## Searching over the biaxial strain in the (001) plane for a wanted static permittivity in TiO2 (Pnma)

At which biaxial strain in the (001) plane does the static permittivity of TiO2 (Pnma) reach 12.50, within 0.05? Calculations with PBEsol in VASP should answer this. Calculations can be done at -4.5, -3, -1.5 and 0 % and at no other setting.

The search begins at −3 %, with a result of 12.15. That falls short of the target. A second run at −4.5 % should show the direction, and it gives 12.06.

That step made things worse. Going the other way, to −1.5 %, gives 12.47. That matches 12.50 within the tolerance, so no more runs are needed.